I wanted to find the strain along [0001] under uniaxial stress at which In8AsP7 (R3) has a density of 5.439 g/cm³ (tolerance 0.004 g/cm³), so I ran GPAW with PBEsol at several settings. Any run I do has to be at one of -3.6, -2.4, -1.2 and 0 %, as no other settings are possible.

At -3.6 %, the first result was 5.497 g/cm³.

The last result was too high, and since stretching a crystal usually lowers its density, -1.2 % was the sensible next setting. That run gave 5.440 g/cm³. That falls within the tolerance, so I did not need further runs. It took two runs in all.